Among 11 films that contain aluminium, we look for one whose ionisation energy lies within 0.100 eV of 4.964 eV. The calculations use VASP at the PBE level, one candidate at a time. Structural relaxation was carried out separately, using LDA, before the properties were calculated. Values of band gap from earlier calculations are available for all candidates:

| candidate | crystal structure | film | band gap (eV) |
|---|---|---|---|
| YScAlN3(11-20) | P3m1 | 7.9 Å | 0.7 |
| AlN(110) | zinc blende | 18.5 Å | 2.9 |
| AlGaSbAs(11-20) | P3m1 | 4.1 Å | 1.6 |
| Sc2AlN3(001) | Cmcm | 8.7 Å | 0.6 |
| Al2CO(11-20) | P-6m2 | 6.9 Å | 2.4 |
| Al2InSb3(11-20) | P3m1 | 4.4 Å | 1.3 |
| YSc2AlN4(11-20) | R3m | 7.9 Å | 0.6 |
| AlGaO3(001) | C2/m | 11.0 Å | 1.7 |
| NaAlSeS(11-20) | R3m | 16.2 Å | 1.9 |
| GaAlAs2(010) | Cm | 9.9 Å | 1.4 |
| AlBAs2(11-20) | R3m | 12.8 Å | 0.2 |

In earlier results for films that contain aluminium, crystals whose band gap is larger mostly have an ionisation energy that is higher as well. This trend steers the search. First, GaAlAs2(010) is calculated, giving 5.260 eV. As the value exceeds the target, a crystal with a smaller band gap is chosen next. This is Al2InSb3(11-20), at 1.3 eV, and the result is 4.992 eV. The value is close enough to 4.964 eV, so this is the crystal required.